Which strain along [11-20] under uniaxial stress gives the wanted mean nearest-neighbour distance for SiGeSn (P3m1)

At which strain along [11-20] under uniaxial stress does the mean nearest-neighbour distance of SiGeSn (P3m1) equal 2.526 Å, within 0.001 Å? Calculations with GFN1-xTB in tblite settle it. The search is limited to -3, -2, -1 and 0 %. Runs cannot be made at any other setting.

The first run is at −2 %. It gives 2.519 Å. So far the result is too low. Since stretching a crystal usually moves its atoms apart, the search moves to 0 %. That run gives 2.526 Å. The result meets the target of 2.526 Å within the tolerance. The search stops after two runs.